At which strain along [100] under uniaxial stress does the volume per atom of Ga2InN3 (Cmc2_1) come to 12.632 Å³, within 0.006 Å³? This was determined from PET-OMAD-S calculations in UPET 0.3.1. Within this study, runs can be made at -1.5, -1, -0.5 and 0 % and at no other setting.

A first calculation at 0 % results in 12.645 Å³.

At this stage the result was too high. It is known that stretching a crystal usually gives it more volume, so -1 % was chosen next, giving 12.582 Å³.

The runs at -1 % and 0 % bracket the target. An intermediate run at -0.5 % gives 12.613 Å³.

The search ended without a match. Although the target of 12.632 Å³ falls between the results for -0.5 % and 0 %, which are adjacent settings, both lie outside the tolerance. Of the two, 0 % comes closest (12.645 Å³). A straight line between them reaches the target at roughly -0.20 %.

Below, each run discussed in this section is listed in the sequence in which it was made.

```
strain (%)  volume per atom (Å³)
0                         12.645
-1                        12.582
-0.5                      12.613
```